# A search among crystals that contain zirconium for a wanted value of band gap

To find a band gap of 3.310 eV, within 0.200 eV, among 10 crystals that contain zirconium, I ran PBEsol calculations in the unnamed plane-wave code for one candidate after another.

Earlier calculations provide the formation energy for every candidate, as shown in the following table.

```
candidate          formation energy (eV/atom)
ZrCdO3 (R3c)                           -2.493
ZrHfRuN3 (P3m1)                        -1.176
ZrHfO4 (R-3m)                          -3.485
Zr4Nb2SiCN4 (Cm)                       -0.921
ZrO2 (I4/m)                            -3.371
Zr5Sn3 (P6_3/mcm)                      -0.649
Ca3Zr2HfN6 (C2/m)                      -1.675
ZrTiO4 (Pnc2)                          -3.286
ThZr2O6 (C2/m)                         -3.593
ZrAs (P6_3/mmc)                        -1.221
```

Earlier results for crystals that contain zirconium show that those with a higher formation energy mostly have a smaller band gap, and this is used to guide the choice of candidates.

The first candidate is ThZr2O6, with a calculated band gap of 4.390 eV. That is too high, so the next candidate should have a higher formation energy: ZrTiO4, at -3.286 eV/atom. It gave 3.159 eV. With this result, the crystal sought has been found, after two runs.